What we want is the thickness of a film with (110) faces at which AlN (zinc blende) has an ionisation energy of 5.46 eV, give or take 0.02 eV. To find it, we run PBE calculations in Quantum ESPRESSO 7.5. Here the choice is fixed in advance: a run is possible at 4.7, 7.8, 10.9 and 14 Å and at no other setting.

Starting with 14 Å, the result is 5.61 eV.

Look at where we started: an end of the range, and the value was already too high. Only one direction is left, so we go to 7.8 Å, which gives 5.46 eV.

That is within the tolerance, so we stop.